### Strain along [010] under uniaxial stress as a control on the mean nearest-neighbour distance of AlGa3P2N2 (Cm)

Using r2SCAN in VASP 6.6.1, we look for the strain along [010] under uniaxial stress that brings the mean nearest-neighbour distance of AlGa3P2N2 (Cm) to 2.0565 Å, allowing a tolerance of 0.0004 Å. It should be kept in mind that the calculations were restricted to -2.4, -1.6, -0.8 and 0 %.

Starting at 0 %, the result is 2.0616 Å. The current value is too high, and the physics offers a clear guide here: stretching a crystal usually moves its atoms apart. Following this, the search turns to -0.8 %, where the value is 2.0593 Å. The last two runs, joined by a straight line, point to roughly -1.77 %. At -1.6 %, the closest setting available, the value is 2.0566 Å. This meets the target of 2.0565 Å within the tolerance, which concludes the search after three runs.